Goal: an electron affinity of 4.5 eV ± 0.1 eV among 9 films with (11-20) faces. Candidates are calculated one by one (PBE, GPAW). Earlier calculations give the mean nearest-neighbour distance of each candidate:

```json
[
  {"candidate": "B2SbAs(11-20)", "crystal structure": "P3m1", "film": "7.1 Å", "mean nearest-neighbour distance (Å)": 2.08},
  {"candidate": "BaCd2P2(11-20)", "crystal structure": "P-3m1", "film": "8.9 Å", "mean nearest-neighbour distance (Å)": 2.74},
  {"candidate": "Ga2AsP(11-20)", "crystal structure": "R3m", "film": "11.8 Å", "mean nearest-neighbour distance (Å)": 2.41},
  {"candidate": "GeSnTeSe(11-20)", "crystal structure": "R3m", "film": "4.2 Å", "mean nearest-neighbour distance (Å)": 2.70},
  {"candidate": "Ba2SO(11-20)", "crystal structure": "P3m1", "film": "9.2 Å", "mean nearest-neighbour distance (Å)": 2.61},
  {"candidate": "AlInSbP(11-20)", "crystal structure": "R3m", "film": "10.8 Å", "mean nearest-neighbour distance (Å)": 2.49},
  {"candidate": "ZnSiAsP(11-20)", "crystal structure": "R3m", "film": "5.8 Å", "mean nearest-neighbour distance (Å)": 2.32},
  {"candidate": "In2SbAs(11-20)", "crystal structure": "P3m1", "film": "6.8 Å", "mean nearest-neighbour distance (Å)": 2.71},
  {"candidate": "CdHgTeS(11-20)", "crystal structure": "R3m", "film": "8.9 Å", "mean nearest-neighbour distance (Å)": 2.61}
]
```

In earlier results for films with (11-20) faces, mean nearest-neighbour distances and electron affinities mostly move in opposite directions, a larger mean nearest-neighbour distance going with a smaller electron affinity. This guides the choice. BaCd2P2(11-20) comes first and yields 3.1 eV. Too low. Next is ZnSiAsP(11-20), whose mean nearest-neighbour distance is smaller (2.32 Å). Result: 4.9 eV. By a straight line through the last two results, the target lies at a mean nearest-neighbour distance of about 2.41 Å, so Ga2AsP(11-20) (2.41 Å) is next: 4.0 eV. Result: none found. The results so far and the search rule place the wanted mean nearest-neighbour distance between 2.32 Å and 2.41 Å, but no untried candidate lies in that range. Closest: ZnSiAsP(11-20), with 4.9 eV.